**Matching a set value of transverse speed of sound in a screen of crystals of two elements**

The question addressed was which of 11 crystals of two elements attains a transverse speed of sound of 2.305 km/s, within 0.100 km/s. The transverse speed of sound was calculated successively for single candidates, using PET-OMat-S with UPET 0.3.1. For all candidates, the mean atomic mass was known beforehand. The values are given below.

```
candidate   structure  mean atomic mass (u)
CaPd        CsCl type                 73.25
NbC         rock salt                 52.46
WGe           WC type                128.24
Pt3Pb      Cu3Au type                198.11
GaAs        rock salt                 72.32
Ge9Pb            Imm2                 86.09
FeAu7           Fm-3m                179.33
La5Sn3       P6_3/mcm                131.33
CrSi2          P6_422                 36.06
Nb3Ge           Pm-3n                 87.84
Ge3C            P-4m2                 57.48
```

In earlier results for crystals of two elements, candidates with a higher mean atomic mass mostly showed a lower transverse speed of sound. The search is directed accordingly.

A first calculation for GaAs gave 1.757 km/s.

The value falls short of the target. Accordingly, NbC, whose mean atomic mass is lower at 52.46 u, was calculated next and yielded 4.434 km/s.

The value exceeds the target. Accordingly, Ge3C, whose mean atomic mass is higher at 57.48 u, was calculated next and yielded 2.991 km/s.

The search was ended without a match. From the results obtained so far and the rule by which the search was guided, the mean atomic mass of the wanted crystal is expected to lie between 57.48 u and 72.32 u, but none of the untried candidates falls in that interval. The closest result was obtained for GaAs, with 1.757 km/s.